Controlling the volume per atom of ReBiO4 (Cmcm) by strain along [001] under uniaxial stress

At what strain along [001] under uniaxial stress does the volume per atom of ReBiO4 (Cmcm) reach 13.039 Å³ within 0.010 Å³? Runs with PET-MAD-S 1.6 in UPET settle this. Calculations are available only at -3, -2, -1 and 0 %, so the answer must be chosen from these settings.

In the first run, at 0 %, the value obtained is 13.232 Å³. The value so far is too high. Since stretching a crystal usually gives it more volume, the next run uses −2 %, which gives 13.099 Å³. From a linear estimate based on the last two runs, the target should lie near −2.9 %. The run at −3 %, the nearest available setting, gives 13.033 Å³. This agrees with the target of 13.039 Å³ within the tolerance, so the search ends after three runs.